Among 10 crystals of space group P2/c, we look for one with a minimum optical phonon frequency of 103 cm⁻¹ ± 1 cm⁻¹. Candidates are calculated one by one with PBEsol in the unnamed code.

Earlier calculations give the volume per atom of each candidate:

```
candidate  volume per atom (Å³)
NbTlO4                    12.77
YTaO4                     12.09
TaGaO4                    10.61
NbGaO4                    10.59
TaInO4                    12.07
NbInO4                    12.05
LaTaO4                    13.55
ScNbO4                    11.51
ZrTiO4                    12.74
YNbO4                     12.02
```

Guide: among crystals of space group P2/c, earlier results link a larger volume per atom with a lower minimum optical phonon frequency in most cases.

The first candidate is YNbO4. Its minimum optical phonon frequency comes out as 143 cm⁻¹. The result is above the target. A larger volume per atom is needed, so LaTaO4 (13.55 Å³) comes next and gives 103 cm⁻¹. This is the crystal sought, and the search stops here after two runs.